**Biaxial strain in the plane normal to [001] needed for a given pressure in Mo (bcc)**

At what biaxial strain in the plane normal to [001] does the pressure of Mo (bcc) come to 8.6 GPa, within a tolerance of 0.7 GPa? Calculations with PBE in the unnamed code are used to find out. Calculations for this entry are available only at -3, -2.5, -2, -1, -0.5, +0.5, +1, +1.5, +2 and +3 %.

At +0.5 %, the starting point, the calculation yields -1.7 GPa. Given that stretching a crystal lowers the pressure in it, a result that is too low calls for a move toward -2.5 %. The run there gives 9.0 GPa. This result lies within the tolerance, and the search ends. If one interpolates between the runs, the point where the value is exactly 8.6 GPa lies near -2.388 %.